# Search for a given longitudinal speed of sound in crystals that contain nickel

One candidate at a time, PET-OMat-S runs in UPET look for a crystal among 12 crystals that contain nickel with a longitudinal speed of sound of 3.2 km/s, within 0.1 km/s. Each candidate's volume per atom, taken from earlier calculations:

```
candidate,volume per atom (Å³)
Mg2Co3Ni3C2 (Pmmm),10.9
Hf2VNiSi4 (Pm),15.7
NiPd3 (Cu3Au type),14.3
Ga2NiSe4 (I-42m),24.2
Zn3Ni (Cu3Au type),13.1
NiS3 (Pmmm),14.5
MnFeNi6 (Fm-3m),11.2
In3NiPd (P3m1),19.5
NbAlCoNi (Pmmm),13.4
CrFeNiPt (P4mm),12.6
MnNi2Pt (Cmmm),12.8
ZnNi2Re (Pmmm),12.6
```

Earlier results for crystals that contain nickel show that a larger volume per atom mostly goes with a lower longitudinal speed of sound, which guides the choice.

First up is Hf2VNiSi4, at 5.1 km/s.

This is too high. The next candidate should have a larger volume per atom. Ga2NiSe4, at 24.2 Å³, gives 3.2 km/s.

This crystal fits the target, so the search stops here.